Sought: which of 12 phosphorus-doped crystals that contain germanium has a maximum gap near the Fermi level of 0.772 eV, within 0.050 eV. The maximum gap near the Fermi level is calculated with r2SCAN in the unnamed plane-wave code, one candidate at a time. Values of change in volume per atom from earlier calculations are given for each candidate in the table below.

\begin{tabular}{lrrr}
\hline
candidate & crystal structure & defect & change in volume (\%) \\
\hline
GeNi2O4 & spinel & P-doped, cell of 56 atoms & 2.191 \\
Mg2GeO4 & spinel & P-doped, cell of 56 atoms & 3.314 \\
SiGe & zinc blende & P-doped, cell of 32 atoms & -1.126 \\
MgSc2GeO6 & P2\_1/c & P-doped, cell of 40 atoms & 5.726 \\
Ge3Sn & P3m1 & P-doped, cell of 36 atoms & -0.127 \\
Ge2SnTe2Se & Cm & P-doped, cell of 24 atoms & -4.207 \\
ZnGeO3 & R3c & P-doped, cell of 40 atoms & 4.488 \\
MgGeAs2 & I-42d & P-doped, cell of 32 atoms & -0.049 \\
GeSb2Te4 & R3m & P-doped, cell of 28 atoms & -3.355 \\
Si2GeSn & R3m & P-doped, cell of 28 atoms & -0.373 \\
Si3Ge & P3m1 & P-doped, cell of 36 atoms & -0.482 \\
In2Ge2O7 & Fd-3m & P-doped, cell of 44 atoms & 4.160 \\
\hline
\end{tabular}

Earlier results for phosphorus-doped crystals that contain germanium show that those with a larger change in volume per atom mostly have a larger maximum gap near the Fermi level. This was used to guide the choice. For P-doped MgGeAs2, taken first, the maximum gap near the Fermi level is 0.924 eV. Since the last value exceeds the target, a candidate with a smaller change in volume per atom is chosen. P-doped SiGe (−1.126 %) gives 0.784 eV. This crystal matches the target, so the search is stopped. Total: two runs.